Matching a target maximum gap near the Fermi level within phosphorus-doped crystals

Which of 13 phosphorus-doped crystals has a maximum gap near the Fermi level of 0.62 eV, within 0.08 eV? I calculate the maximum gap near the Fermi level one candidate at a time with PBE+D3(BJ) in VASP.

Earlier calculations give the change in volume per atom of each candidate:

```
candidate   crystal structure                                                               defect  change in volume (%)
SnSeS                      Cm                                            P-doped, cell of 24 atoms                -3.511
Al2SeS                  P-6m2                                            P-doped, cell of 32 atoms                -0.702
BiSCl                    Pnma                                            P-doped, cell of 24 atoms                -0.760
CdH2O2                  P-3m1  P-doped, −1.6% biaxial strain in the (0001) plane, cell of 30 atoms                 6.424
MgAl2Se2S2               R-3m  P-doped, −2.4% biaxial strain in the (0001) plane, cell of 28 atoms                -0.311
SbSeI                    Pnma                                            P-doped, cell of 24 atoms                -1.052
HfSn2S6                  C2/m                                            P-doped, cell of 27 atoms                -2.115
CaH2O2                  P-3m1                                            P-doped, cell of 30 atoms                11.508
ZrSnSeS3                 P3m1                                            P-doped, cell of 24 atoms                -0.096
W2SeS3                   Pmm2                                            P-doped, cell of 24 atoms                -1.500
Bi3SbTe6                  R3m                                            P-doped, cell of 30 atoms                -2.173
Sb2TeSeS                  R3m  P-doped, −1.5% biaxial strain in the (0001) plane, cell of 35 atoms                -0.369
Hf2SeS3                  P3m1                                            P-doped, cell of 24 atoms                -1.611
```

Within phosphorus-doped crystals, earlier results link a larger change in volume per atom to a larger maximum gap near the Fermi level in most cases. I let this steer the search.

First, P-doped HfSn2S6: 0.25 eV.

The result is below the target. Next is P-doped MgAl2Se2S2, whose change in volume per atom is larger at -0.311 %. It gives 2.32 eV.

The linear estimate from the last two runs is a change in volume per atom near -1.793 %. The closest remaining candidate is P-doped Hf2SeS3, at -1.611 %. It gives 0.31 eV.

A linear estimate places the target at about -1.411 % in change in volume per atom. Among the remaining crystals, P-doped W2SeS3 (-1.500 %) is nearest. Its result is 0.56 eV.

That puts it within the tolerance of the target, so this is the crystal sought, found after four runs.